In this example, the question is which of 9 crystals that contain platinum has a density of 6.40 g/cm³, within 0.40 g/cm³. We calculate the density for one candidate at a time, using PBE in VASP. As a starting point, the known mean atomic mass of every candidate is listed in the table below.

| candidate | structure | mean atomic mass (u) |
|---|---|---|
| PtSb | rock salt | 158.42 |
| In2PtSe5 | Cmcm | 102.45 |
| Pt2S | I4/mmm | 140.74 |
| Ga2PtCl4 | P4/mmm | 68.05 |
| Pt2As | I4/mmm | 155.03 |
| Au2PtSe4 | P-6m2 | 129.27 |
| PdPt3Se8 | P-3m1 | 110.29 |
| PtS2 | P4_2/nnm | 86.40 |
| Pd2PtS3 | I4/mmm | 84.02 |

For crystals that contain platinum, earlier results show a common pattern: when the mean atomic mass is higher, the density is mostly higher as well. Let's use that to pick candidates. Starting with Ga2PtCl4, the calculation yields 4.04 g/cm³. This is too low, so a crystal with a higher mean atomic mass is taken next: PtS2, with 86.40 u. It gives 6.13 g/cm³. Here we have found the crystal we wanted, after two runs.